Finding a target maximum atomic spin moment among films with (111) faces

Among 9 films with (111) faces, I looked for one with a maximum atomic spin moment of 0.5 μB to within 0.1 μB, running PBEsol in the unnamed plane-wave code on one candidate after the other. Earlier calculations give the mean nearest-neighbour distance for every candidate, listed below.

```
candidate,crystal structure,film,mean nearest-neighbour distance (Å)
MnBe3(111),Cu3Au type,7.4 Å,2.185
MnPt6Mo(111),–,"9 Å, Mo at the surface",2.658
Mo3S2O4(111),–,"8 Å, S at the surface",2.161
Ti2Co3Pt15(111),–,"11 Å, Ti at the surface",2.681
CeB6(111),Pm-3m,4.7 Å,1.790
MoO2(111),–,"8 Å, O at the surface",2.095
Fe2Co3Pt15(111),–,"11 Å, Fe at the surface",2.671
Mo3Se2O4(111),–,"8 Å, Se at the surface",2.190
Fe2Ni3Pt3(111),–,"8 Å, Pt at the surface",2.454
```

For films with (111) faces, earlier results link a larger mean nearest-neighbour distance to a larger maximum atomic spin moment in most cases. This is used to pick the next candidate. The first candidate is Fe2Co3Pt15(111), with a maximum atomic spin moment of 3.3 μB. That is too high, so the next pick has a smaller mean nearest-neighbour distance: MoO2(111), with 2.095 Å. It gives 1.4 μB. From the last two results, the linear estimate is a mean nearest-neighbour distance of about 1.822 Å. Among those left, CeB6(111) is nearest with 1.790 Å. It gives 0.5 μB. That matches the target within the tolerance, so the search stops with this crystal.